Search over 12 crystals that contain tin for a formation energy of -1.355 eV/atom, within 0.080 eV/atom. Method: r2SCAN+rVV10. Program: the unnamed code. One candidate per run. The table lists the mean atomic mass of all candidates, known beforehand.

```
candidate    structure  mean atomic mass (u)
Mg2ZnSn5O8        Pmm2                  52.2
Mg3Sn5O8          P4mm                  49.7
Sn3Te4            R-3m                 123.8
MgZn2Sn5O8        Pmm2                  54.8
SnSe2             Pa-3                  92.2
Si3Ge2Sn3C4       P3m1                  52.8
CdSn3O4           Amm2                  66.6
CuSn3O4           Amm2                  60.5
SnSe2           I4/mcm                  92.2
Sn3PbTe4         Pm-3m                 134.2
ZnSn4PbN2        P-6m2                  96.9
ZnSn3O4           Amm2                  60.7
```

For crystals that contain tin, mean atomic mass and formation energy mostly rise together: a higher mean atomic mass, a higher formation energy. This guides which candidate comes next. SnSe2 (Pa-3) is calculated first. It gives -0.220 eV/atom. Too high. Next is a crystal with a lower mean atomic mass, Mg3Sn5O8 at 49.7 u. Result: -1.804 eV/atom. Linear estimate: a mean atomic mass of about 61.7 u. Nearest remaining candidate: ZnSn3O4, with 60.7 u. Result: -1.367 eV/atom. This crystal meets the target. Done.